Using the unnamed code at the r2SCAN level, I search for the share of As replaced by Sb that brings the lattice parameter b of Ga2AsP (Pm) to 3.9799 Å, with a tolerance of 0.0080 Å. I could only run calculations at 0, 33.3, 66.7 and 100 %, so the answer is restricted to these settings.

I start at 0 % and obtain 3.9301 Å. I began at an extreme of the setting range and obtained a value below the target. That left settings on one side only, and I continued with 66.7 %, which yielded 4.0390 Å. Following a straight line through the last two runs, the target should lie near 31 %. The nearest available setting, 33.3 %, gives 3.9844 Å. This matches the target of 3.9799 Å within the tolerance, so I stopped the search after three runs.